Target: an ionisation energy of 5.975 eV for ZrPtS4 (single layer), within 0.010 eV. Variable: strain along the line at right angles to a shortest lattice vector under uniaxial stress. Method: LDA in GPAW. The crystal structures were relaxed beforehand with PBEsol. The available settings are limited to -2, -1, 0, +1 and +2 %.

Starting at 0 %, the calculation gives 6.065 eV. The result exceeds the target, but one point does not fix the direction. Second run at +2 %: 6.194 eV. From a straight line through the two latest results, the target is expected near -1.4 %. At -1 %, the nearest setting available, the result is 6.000 eV. Not far enough yet. Continuing in the same direction to -2 %: 5.935 eV. Settings -2 % and -1 % are neighbours, and the target 5.975 eV falls between their results. Both lie outside the tolerance, so no setting is accepted. -1 % comes closest, with 6.000 eV. By linear interpolation the target corresponds to roughly -1.4 %.